### A target effective electron mass among crystals that contain boron

Let's search 11 crystals that contain boron for one whose effective electron mass comes to 0.31 mₑ, within 0.05 mₑ, calculating one candidate at a time with PBE in VASP.

So we start from what earlier calculations give for the band gap of each candidate:

| candidate | band gap (eV) |
|---|---|
| Al2InB3N6 (P3m1) | 0.7 |
| AlB4N5 (R3m) | 2.8 |
| Al2B4P5N (Cm) | 1.0 |
| HfB2O5 (P2_1/c) | 4.4 |
| B4P3N (Pmm2) | 0.7 |
| B5P3N2 (Imm2) | 0.6 |
| KBS2 (R3m) | 0.3 |
| Sc3BN4 (Cmc2_1) | 0.8 |
| B6As5N (P31m) | 0.9 |
| BaLiB3S6 (Cc) | 2.8 |
| NaLiB2O4 (C2) | 6.7 |

Because earlier results for crystals that contain boron show a larger band gap mostly paired with a larger effective electron mass, the band gap guides which candidate to try.

1. Starting with Sc3BN4, we get an effective electron mass of 0.73 mₑ.
2. That is too high, so a crystal with a smaller band gap comes next: KBS2, with a band gap of 0.3 eV. It gives 0.19 mₑ.
3. Taking a straight line through the last two results, the target lands at a band gap near 0.4 eV, so we try B5P3N2, at 0.6 eV, and get 0.34 mₑ.

That matches 0.31 mₑ, so the search ends here after three runs.